## Crystals of four elements: screening by maximum zone-centre phonon frequency without LO shift

The aim is to find, among 14 crystals of four elements, one with a maximum zone-centre phonon frequency without LO shift of 352 cm⁻¹ (tolerance 20 cm⁻¹). Candidates are calculated one by one using PET-OMAD-S in UPET 0.3.1.

Values of volume per atom from earlier calculations are listed for every candidate below.

| candidate | volume per atom (Å³) |
|---|---|
| PtPbTeSe (R3m) | 24.228 |
| Ta2WMoN4 (P3m1) | 10.280 |
| La2Sc2SiPb (I4mm) | 26.589 |
| ZrHfTiN3 (Imm2) | 10.876 |
| RbTiCuN2 (P-4m2) | 16.274 |
| TaNb4CN4 (Amm2) | 10.777 |
| Zn2PbAsP (P4mm) | 22.904 |
| Ti4Sb2AsP (P2/m) | 18.279 |
| Rb2Ge2Br3Cl3 (P-4m2) | 30.039 |
| Lu2Ru2SiGe (Pmn2_1) | 17.098 |
| Zn2AlAgSe4 (I-42m) | 23.209 |
| KScTeS (Pmm2) | 35.719 |
| GeSnTeSe (R3m) | 26.312 |
| Sn2Pb5Se2S5 (R3m) | 25.891 |

Among crystals of four elements, a larger volume per atom has mostly gone with a lower maximum zone-centre phonon frequency without LO shift in earlier results. The search used this as a guide. A first calculation for Zn2PbAsP returns 227 cm⁻¹. The value is below the target, so Lu2Ru2SiGe is chosen for its smaller volume per atom of 17.098 Å³. Its result is 350 cm⁻¹. The result lies within the tolerance, which makes this the crystal being looked for.